Calculations at the optB88-vdW level in VASP 6.6.1 were used to locate the strain along [110] under uniaxial stress at which Fe3Pt (Cu3Au type) attains a maximum atomic spin moment of 2.661 μB, to within 0.005 μB. Structural relaxation preceded these calculations and was done with r2SCAN. Runs can be carried out only at 0, +1.5, +3 and +4.5 %, with no intermediate settings.

The first run, at +4.5 %, gives 2.757 μB. With the first run placed at one end of the range of settings and its result too high, all remaining candidates lie on a single side. Among them, +1.5 % comes next, and it gives 2.702 μB. The linear estimate based on the last two runs is about -0.7 %, and the closest setting that can be used, 0 %, gives 2.663 μB. The run at 0 % gives 2.663 μB and thus meets the target, which completes the search after three runs.

Each of the runs mentioned above appears in the table below, which preserves the order of execution.

```
strain (%),max. spin moment of an atom (μB)
4.5,2.757
1.5,2.702
0,2.663
```